# The band gap of crystals of four elements and a search for a target value

Our candidates are 10 crystals of four elements. The goal is a band gap of 3.91 eV, within 0.20 eV. Each calculation uses PBE in FLEUR MaX-R8.1 and covers one crystal. We did not relax the structures with the same method. That step was done with PBEsol. Here is the mean atomic mass of each candidate. These values are already known.

```
candidate,structure,mean atomic mass (u)
YScAl2O6,P-3m1,28.38
BaBiBrO2,I4mm,91.64
InCuAgSn,Pm,101.24
PtPbTeS,R3m,140.49
ZnCd2SeS2,Imm2,72.22
Sr2TiSnO6,I4/m,43.78
Sr2HfSnO6,C2/m,56.84
Ta3Ga2Mo3C4,P3m1,84.85
Ga4InSb3As2,I-4m2,90.88
NiPd2PtSi2,P3m1,87.13
```

To choose, we use what earlier results show for crystals of four elements. Those with a higher mean atomic mass mostly have a smaller band gap. Our first calculation is for NiPd2PtSi2. It gives 0.00 eV. This is too low, so we go to a crystal with a lower mean atomic mass. That is Sr2TiSnO6, with 43.78 u. Its result is 3.10 eV. From the last two results, a straight line points to a mean atomic mass of roughly 32.45 u. We take YScAl2O6, with 28.38 u, as the closest. It gives 4.00 eV. So the search ends here, after three runs. This is the crystal we wanted.